Target: a maximum zone-centre phonon frequency without LO shift of 642.2 cm⁻¹, with a tolerance of 20.0 cm⁻¹, from a pool of 13 crystals of space group I-4m2 that contain nitrogen. We calculate candidates one by one with PBEsol in Quantum ESPRESSO 7.5.

We already have the bulk modulus for all candidates from earlier calculations. Here they are.

| candidate | bulk modulus (GPa) |
|---|---|
| B3AsN2 | 255.42 |
| Al2GaP2N | 108.87 |
| Al2InAs2N | 85.56 |
| AlGa2As2N | 91.61 |
| Sc2AlN3 | 161.99 |
| AlGa2N3 | 193.97 |
| ZrBN2Cl | 142.25 |
| AlGa2PN2 | 143.39 |
| Al2GaN3 | 197.65 |
| B3PN2 | 274.54 |
| Al3PN2 | 146.36 |
| ScAl2N3 | 179.24 |
| Al2GaAsN2 | 132.66 |

For crystals of space group I-4m2 that contain nitrogen, earlier results point to a pattern: when the bulk modulus is higher, the maximum zone-centre phonon frequency without LO shift is mostly higher as well. We choose candidates with that in mind.

The first candidate is Sc2AlN3, and its maximum zone-centre phonon frequency without LO shift comes out as 697.2 cm⁻¹. Since that is too high, we choose Al3PN2, with a lower bulk modulus of 146.36 GPa, and obtain 647.5 cm⁻¹. That is close enough to 642.2 cm⁻¹. This crystal is the answer, and the search took two runs.